Aim: among 10 crystals of three elements, find one with a quasiparticle mass enhancement of 1.361, within 0.040. Candidates are calculated one by one with PBEsol+DMFT in w2dynamics. The structures used here were first relaxed with r2SCAN. The DMFT results are for the paramagnetic state at 600 K. Maximum lasting d-shell moment of each candidate, from earlier calculations:

```
candidate          max. lasting moment of a d shell (μB)
Ti3SbO2 (P-3m1)                                     0.31
TiNb2Si6 (C222)                                     0.05
TiAl3Ni2 (P4/mmm)                                   0.29
LaFeCo (Imma)                                       1.96
CaNi2Ge2 (I4/mmm)                                   0.07
Ti3AsO2 (P-3m1)                                     0.30
NbAl5Ni4 (P4/mmm)                                   0.07
NbAl5Pt2 (I4/mmm)                                   0.17
HfRu2Si2 (I4/mmm)                                   0.00
ZrFeCo (Imma)                                       1.07
```

The choice of candidate relies on earlier results for crystals of three elements, in which a larger maximum lasting d-shell moment mostly came with a larger quasiparticle mass enhancement.

Starting with HfRu2Si2, the quasiparticle mass enhancement comes out as 1.062. Being below the target, this result points to a crystal with a larger maximum lasting d-shell moment. TiAl3Ni2, whose maximum lasting d-shell moment is 0.29 μB, gives 1.238. From a linear estimate the target lies at a maximum lasting d-shell moment of about 0.49 μB. Ti3SbO2, with 0.31 μB, comes nearest of those left and gives 1.377. This crystal is the one sought. Search complete.